# Searching over number of layers for a target band gap in MoTeSe (P6_3mc)

The aim here is to find the number of layers that gives MoTeSe (P6_3mc) a band gap of 1.32 eV, within 0.07 eV. I ran the calculations with rev-vdW-DF2 in Quantum ESPRESSO. Runs can be done at 1, 2, 3 and 4 layers and at no other setting.

The first run, at 2 layers, gave 0.74 eV.

The value is too low, and one run alone does not show the direction. A second run at 3 layers gave 0.16 eV.

The last step went the wrong way, so I tried 1 layer, on the other side. It gave 1.33 eV.

Since this lies within the tolerance, no further runs were needed. The search took three runs in total.

All runs mentioned so far are listed below in the order in which they were run.

\begin{tabular}{lr}
\hline
layers & band gap (eV) \\
\hline
2 & 0.74 \\
3 & 0.16 \\
1 & 1.33 \\
\hline
\end{tabular}